One candidate at a time, PBE calculations in the unnamed plane-wave code give the density of 10 crystals that contain sulfur, until one reaches 2.271 g/cm³ within 0.090 g/cm³. The known mean atomic mass of the candidates is as follows.

```
candidate          mean atomic mass (u)
Al3S4I (Pm)                          42
CdS (P3m1)                           72
TiS (CsCl type)                      40
Si4S (R-3m)                          29
Ta2S (P4/mmm)                       131
HfGa2SeS2 (P-6m2)                    77
Sb2S5 (R-3m)                         58
CrB3S2 (P6/mmm)                      25
Mg2CdS3 (I4/mmm)                     43
Zn3S5 (P3m1)                         45
```

Among crystals that contain sulfur, a higher mean atomic mass mostly goes with a higher density, according to earlier results. This guides the choice of candidates. The first candidate is CdS, with a density of 4.608 g/cm³. The result is too high, so the next candidate has a lower mean atomic mass: Mg2CdS3, with 43 u. It gives 3.752 g/cm³. The result lies above the target. Next is Si4S, whose mean atomic mass of 29 u is lower, and the calculation gives 2.232 g/cm³. The result is close enough to the target, and the search stops at this crystal.